We look for a crystal with an ionisation energy of 6.50 eV, allowing 0.06 eV, among 12 films that contain indium. One candidate at a time is calculated with LDA in VASP 6.6.1. The crystal structures were relaxed beforehand with r2SCAN, a different method from the one used for the values here. For each candidate, the band gap is already known from previous calculations:

```
candidate          crystal structure    film  band gap (eV)
Al2In3As5(11-20)                 R3m   8.4 Å            1.1
AlInAs2(100)                  Pmn2_1   6.2 Å            0.7
TaInO4(001)                     P2/c  10.4 Å            2.7
ScInO3(0001)                     R-3  19.1 Å            2.9
Al2In2P3N(11-20)                P3m1   9.6 Å            0.7
InCdSbS(11-20)                   R3m   4.4 Å            1.8
Sc4InN5(010)                    Immm   9.0 Å            0.6
In3AsP2(010)                    Imm2   6.3 Å            0.4
Al2GaIn2P5(11-20)                R3m   6.0 Å            0.6
In3SbAsP(100)                   Imm2   8.7 Å            0.5
Al3InBAs5(11-20)                 R3m   7.9 Å            0.9
GaInAs2(11-20)                   R3m   6.2 Å            0.3
```

To choose among the candidates, we use what earlier results for films that contain indium show: a larger band gap mostly comes with a higher ionisation energy. We begin with Sc4InN5(010). Its ionisation energy comes out as 4.21 eV. That is too low, so the next candidate has a larger band gap: ScInO3(0001), with 2.9 eV. It gives 6.47 eV. The search ends with this crystal, after two runs.